Task: find the biaxial strain in its plane that brings the electron affinity of WMoTe2S2 (single layer) to 4.18 eV. The result may deviate by 0.03 eV. We compute with HSE06@PBE in GPAW. The structures used here come from a relaxation with r2SCAN. Only the following settings can be computed: 0, +1.2, +2.4 and +4.8 %.

First run: at 0 %, the value is 3.50 eV. An extreme setting was tried first. The value there is too low. Only one direction is left open. Setting +1.2 % is run next. It yields 3.68 eV. A straight line through the last two runs reaches the target at about +4.5 %. The nearest available setting is +4.8 %. It gives 4.18 eV. This is within the tolerance. The search ends.